Among 9 crystals that contain phosphorus, which one has a band gap of 0.9 eV to within 0.1 eV? We calculate the band gap with PBE in the unnamed plane-wave code, taking one candidate at a time. For every candidate we already know the mean atomic mass, as given in the following table.

```
candidate          mean atomic mass (u)
Ga3InP4 (Cm)                       56.0
In4P3N (R3m)                       70.8
CePd2P2 (I4/mmm)                   83.0
Li2TaPO6 (R3)                      32.2
Ga3As2P (Cc)                       65.0
In6SbAs3P2 (Cm)                    91.4
K4Na2Al2AsP3 (Cm)                  35.3
Na3PSe4 (I-43m)                    52.0
TiMnAsP (P3m1)                     52.2
```

The search is guided by a trend seen in earlier results for crystals that contain phosphorus, namely that those with a higher mean atomic mass mostly have a smaller band gap.

We begin with Li2TaPO6, whose band gap comes out at 3.6 eV. To bring the value down, the next candidate is CePd2P2, with a higher mean atomic mass, namely 83.0 u. Its result is 0.0 eV. From a straight line through the two latest results, the target should be near a mean atomic mass of 70.3 u. The nearest candidate left is In4P3N, at 70.8 u, with a result of 0.0 eV. This is too low, so the next candidate should have a lower mean atomic mass. We take Ga3InP4, with a mean atomic mass of 56.0 u, and obtain 0.9 eV. This value lies within the tolerance of the target, so this crystal is the one we were looking for.